## Screening crystals that contain gallium for a target elastic constant C11

Which of 10 crystals that contain gallium has an elastic constant C11 of 78 GPa, within 2 GPa? The elastic constant C11 is calculated for one candidate at a time with vdW-DF-cx in SIESTA 5.4.2.

For each candidate, earlier calculations provide the formation energy:

```
candidate    structure  formation energy (eV/atom)
Sc2AlGaN4       P4/mmm                     -1.5673
GaS               R-3m                     -0.7803
Sc2GaInS6           R3                     -1.4790
Ga3InTe2Se2       P3m1                     -0.4225
GaInTe2          P-6m2                     -0.2985
Sc2GaInSe6          R3                     -1.1126
GaInS2             R3m                     -0.6841
GaTlSb2          P-4m2                      0.0634
GaInS2           P-6m2                     -0.7363
GaIn3Sb2As2        R3m                     -0.1326
```

For crystals that contain gallium, earlier results point to a trend: a higher formation energy mostly comes with a lower elastic constant C11. The choice of candidates follows it.

The search begins with Sc2AlGaN4, which gives 456 GPa. Too high. Moving to a higher formation energy, the next choice is GaTlSb2 (0.0634 eV/atom), which yields 66 GPa. According to a straight line through the last two results, the target corresponds to a formation energy near 0.0132 eV/atom. GaIn3Sb2As2, whose formation energy of -0.1326 eV/atom is closest among those left, yields 77 GPa. This is the crystal that was looked for, and the search ends here.